At which pressure does the mean nearest-neighbour distance of AuSn8Sb (C222) come to 2.924 Å, within 0.004 Å? This is answered with MACE-MPA-0 in MACE 0.3.16. Values can be obtained at 0, 2, 4 and 8 GPa, but not in between.

A first run is made at 8 GPa. The result is 2.861 Å. So far the value is too low. It is known that pressure usually brings the atoms closer together. The search therefore moves to 4 GPa, which gives 2.899 Å. A linear estimate from the last two runs puts the target near 1.4 GPa. The closest available setting is 2 GPa, which gives 2.922 Å. This lies close enough to the target of 2.924 Å. The search stops after three runs.